# Looking among crystals that contain nitrogen for a given minimum direct gap

The target is a minimum direct gap of 2.68 eV, within 0.10 eV, and the candidates are 11 crystals that contain nitrogen. Calculations with HSEsol in the unnamed plane-wave code are run for one of them at a time. The crystal structures were relaxed beforehand with PBEsol.

Each candidate's mean atomic mass is known in advance. Here they are.

| candidate | mean atomic mass (u) |
|---|---|
| GaAlN2 (R3m) | 31 |
| YGa2BN4 (Cm) | 37 |
| Si3N4 (P31c) | 20 |
| Sc2GaN3 (P-6m2) | 34 |
| ScGa2BN4 (Cm) | 31 |
| Ga2InBN4 (Cm) | 40 |
| Si3N4 (P6_3/m) | 20 |
| Sc2AlGa2N5 (I-4m2) | 33 |
| Lu4AlGaIn4N10 (Pm) | 70 |
| ScGa2InN4 (P3m1) | 44 |
| Y2ScBN4 (Cm) | 36 |

Earlier results for crystals that contain nitrogen show that those with a higher mean atomic mass mostly have a smaller minimum direct gap, and this guides the choice.

Our first choice is Sc2AlGa2N5. The result is 3.41 eV.

We are above the target, so we move to a higher mean atomic mass and take Ga2InBN4 (40 u). The result is 2.25 eV.

Treating the last two results as lying on a straight line, we expect the target near a mean atomic mass of 37 u. We take YGa2BN4, whose mean atomic mass of 37 u is closest, and get 2.66 eV.

The search is complete after three runs, since this crystal meets the requirement.